Choosing one of the crystals of space group Pna2_1 by its formation energy

I tried to identify which of 14 crystals of space group Pna2_1 has a formation energy matching -1.2848 eV/atom within 0.0700 eV/atom. For this I ran PBEsol calculations in VASP, one candidate at a time.

From earlier calculations, I already knew the mean nearest-neighbour distance of each candidate. These values are listed here:

```json
[
  {"candidate": "CdP2", "mean nearest-neighbour distance (Å)": 2.2917},
  {"candidate": "MgGeSb2", "mean nearest-neighbour distance (Å)": 2.6759},
  {"candidate": "LiGaO2", "mean nearest-neighbour distance (Å)": 1.8793},
  {"candidate": "LiGaSe2", "mean nearest-neighbour distance (Å)": 2.4315},
  {"candidate": "LiInS2", "mean nearest-neighbour distance (Å)": 2.4288},
  {"candidate": "ZnGeN2", "mean nearest-neighbour distance (Å)": 1.8992},
  {"candidate": "ScBN2", "mean nearest-neighbour distance (Å)": 1.6903},
  {"candidate": "MgCl2", "mean nearest-neighbour distance (Å)": 2.3421},
  {"candidate": "GaCuO2", "mean nearest-neighbour distance (Å)": 1.8811},
  {"candidate": "MgSiP2", "mean nearest-neighbour distance (Å)": 2.3108},
  {"candidate": "LiGaS2", "mean nearest-neighbour distance (Å)": 2.3035},
  {"candidate": "AlCuO2", "mean nearest-neighbour distance (Å)": 1.8207},
  {"candidate": "SbO2", "mean nearest-neighbour distance (Å)": 2.0017},
  {"candidate": "ZnSnN2", "mean nearest-neighbour distance (Å)": 2.0444}
]
```

Since earlier results for crystals of space group Pna2_1 show that a larger mean nearest-neighbour distance mostly means a higher formation energy, I used the mean nearest-neighbour distance to decide where to look next.

My first calculation was for LiGaO2, with a result of -2.1044 eV/atom. Because the result was too low, I looked for a larger mean nearest-neighbour distance and chose CdP2 at 2.2917 Å. I got -0.1122 eV/atom. A linear estimate from the last two results pointed to a mean nearest-neighbour distance of about 2.0490 Å. I picked ZnSnN2, with 2.0444 Å, as the closest remaining crystal and obtained -0.0877 eV/atom. The result of ZnSnN2 went against the trend I had assumed, which means the mean nearest-neighbour distance does not explain everything. I continued with the remaining candidates. Because the result was too high, I looked for a smaller mean nearest-neighbour distance and chose GaCuO2 at 1.8811 Å. I got -1.2437 eV/atom. This crystal matches the target of -1.2848 eV/atom within the tolerance, which ended my search.